On the share of Se replaced by I required for a given lattice parameter a of Pt2TeSe3 (P3m1)

The aim was a lattice parameter a of 3.8946 Å for Pt2TeSe3 (P3m1), to within 0.0020 Å, by adjusting the share of Se replaced by I. The calculations used rev-vdW-DF2 in VASP 6.6.1. Runs are possible at 0, 3.7, 8.33 and 16.67 % and at no other settings.

At 0 %, the calculation gives 3.8642 Å. With the first run at the end of the available range giving a value that is too low, all remaining settings lie on one side of it. Of these, 3.7 % is tried next and gives 3.8747 Å. Linearly, the target would be reached at about 10.7 %. The nearest setting available is 8.33 %, and it yields 3.8877 Å. Since the previous step helped but did not suffice, 16.67 % was tried next and gave 3.8955 Å. The search ends here, with 3.8955 Å at 16.67 %, after four runs.